## Among crystals of space group P-6m2 that contain bromine: finding a crystal with a given volume per atom

The question was which of 9 crystals of space group P-6m2 that contain bromine had a volume per atom of 50.400 Å³, within 0.600 Å³. We calculated the volume per atom one candidate at a time, with PET-MAD-S 1.6 in UPET. For each candidate, the mean atomic mass was known in advance. The table gives it.

| candidate | mean atomic mass (u) |
|---|---|
| Cs4SnPBr3 | 102.34 |
| Cs3HBr2 | 93.26 |
| Mg2MoBrN2 | 42.08 |
| KTiPBr2 | 55.55 |
| KSnPBr2 | 69.72 |
| KHfPBr2 | 81.67 |
| Rb4PBr | 75.46 |
| RbPb2PBr2 | 115.11 |
| KZrPBr2 | 64.22 |

The choice followed earlier results for crystals of space group P-6m2 that contain bromine. In these, the volume per atom was mostly larger where the mean atomic mass was higher.

Rb4PBr was calculated first. The volume per atom was 37.658 Å³.

Below the target. A crystal with a higher mean atomic mass was needed. We took Cs4SnPBr3 (102.34 u), which gave 50.714 Å³.

This was the crystal we were looking for. The search stopped.